This report covers a search among 13 crystals of three elements for an effective hole mass of 0.505 mₑ within 0.070 mₑ. Each candidate is calculated separately with PBE in VASP.

Earlier calculations give the following values of band gap for the candidates.

| candidate | band gap (eV) |
|---|---|
| ZrSnO4 (Pc) | 2.817 |
| Zn2GeO3 (P3m1) | 0.667 |
| In3SbS4 (I-43m) | 0.643 |
| Sc4In3N7 (C2/m) | 1.403 |
| HfCdO3 (C2/m) | 2.410 |
| ScIn3N4 (Cm) | 0.658 |
| Hf3TiO8 (Pmm2) | 2.612 |
| PtSn3S8 (R-3m) | 0.995 |
| Zr3HfO8 (R-3m) | 3.357 |
| ZnSiO3 (Ibam) | 3.407 |
| Zn5CdO6 (P-4m2) | 0.339 |
| Y2Mg3Bi4 (P-43m) | 0.804 |
| AlB3N4 (P3m1) | 3.628 |

The choice of candidates follows a trend seen earlier for crystals of three elements. Where the band gap is larger, the effective hole mass is mostly larger as well.

First candidate: PtSn3S8. Calculated effective hole mass: 1.549 mₑ. Too high. Moving to a smaller band gap, Zn5CdO6 (0.339 eV) is calculated and yields 0.229 mₑ. A straight line through the two latest points meets the target near a band gap of 0.476 eV, so In3SbS4 (0.643 eV) is chosen. Result: 0.509 mₑ. This crystal meets the target, and no further candidates need to be checked.